**NaZnCO3F (P-6m2): control of the lattice parameter a by variation of the pressure**

The question addressed here is which pressure yields a lattice parameter a of 4.8397 Å for NaZnCO3F (P-6m2), within 0.0070 Å. It is answered by vdW-DF-cx calculations in VASP 6.6.1. Only the settings 0, 2, 4 and 6 GPa could be sampled in the runs.

A first run at 6 GPa gives 4.7941 Å. It is known that pressure usually shortens the lattice parameters. With the value so far too low, 2 GPa was therefore calculated next, giving 4.8604 Å. The straight line through the two latest values crosses the target at roughly 3.2 GPa. Accordingly, 4 GPa is chosen as the nearest available setting, and 4.8255 Å is obtained. Neither 2 GPa nor 4 GPa gives a result within the tolerance of the target, although these neighbouring settings bracket 4.8397 Å. The closest result is that of 4 GPa, 4.8255 Å. By linear interpolation, the target would be reached at about 3.2 GPa.